At which pressure does AlCo (CsCl type) attain an elastic constant C44 of 169 GPa (tolerance 2 GPa)? This is addressed with PET-OMAD-S calculations performed in UPET 0.3.1. Calculations are available only at the following settings: 0, 3, 6, 9 and 12 GPa.

The first setting, 0 GPa, yields 145 GPa.

With the first result, obtained at the end of the range, lying below the target, the remaining candidates all lie on one side. 3 GPa follows and yields 153 GPa.

From a straight line through the last two runs, the target lies at about 9.0 GPa. The run at 9 GPa, the closest available setting, gives 168 GPa.

This meets the target of 169 GPa within tolerance, and the search stops.